Using SIESTA 5.4.2 and PBE, we sought the share of Zr replaced by Hf at which the band gap of La4Zr3O12 (R-3) comes to 3.950 eV, with a tolerance of 0.020 eV. Relaxation of the structures was done earlier with PBEsol. We can run at 0, 33.3, 66.7 and 100 % and at no other setting.

Starting at 100 %, we obtain 4.254 eV. With the first run at an extreme setting and its value too high, the search can only continue to one side. 33.3 % gives 4.068 eV. The last step went the right way but not far enough, so the next run is at 0 %. It gives 3.953 eV. The result is within tolerance, which ends the search after three runs.